At which biaxial strain in the (10-10) plane does the mean nearest-neighbour distance of ZnCdTeSe (R3m) come to 2.5574 Å, within 0.0010 Å? We answer this with calculations using LDA in the unnamed plane-wave code. The setup permits runs at -2.4, -1.2, 0, +1.2 and +2.4 %. No intermediate or further settings enter the calculation.

We start at 0 % and obtain 2.5536 Å. The current value is too low. Since stretching a crystal usually moves its atoms apart, the search moves to +1.2 %, which gives 2.5572 Å. With this result inside the tolerance around the target of 2.5574 Å, the search concludes after two runs.